This search looks for the pressure giving AlSb (zinc blende) a lattice parameter a of 6.04 Å, with a tolerance of 0.01 Å. Each run is an r2SCAN calculation in VASP 6.6.1. Only 0, 1.5, 3 and 4.5 GPa are on offer as run settings.

The first run, at 0 GPa, gives 6.18 Å. 1.5 GPa was chosen next because pressure usually shortens the lattice parameters and the last value was too high. It comes out at 6.13 Å. The last two runs, joined by a straight line, point to roughly 4.2 GPa. Running at 4.5 GPa, the nearest available, gives 6.04 Å. That is near enough to 6.04 Å. Search finished after three runs.

For the record, every run described above, oldest first:

```
pressure (GPa)  a (Å)
0                6.18
1.5              6.13
4.5              6.04
```